For V2Zn3O8 (Cmce) we set out to find the biaxial strain in the (100) plane at which its mean nearest-neighbour distance reaches 1.815 Å, within 0.001 Å, by calculation with PBE in VASP 6.6.1. The calculations could only be carried out at 0, +0.8, +1.6 and +2.4 %, so the answer has to be read from these settings.

At +2.4 %, the first calculation returned 1.819 Å. The value obtained so far was too high, and since stretching a crystal usually moves its atoms apart, the search moved to +1.6 %, which gave 1.815 Å. That is close enough to the target of 1.815 Å, and no further runs were needed.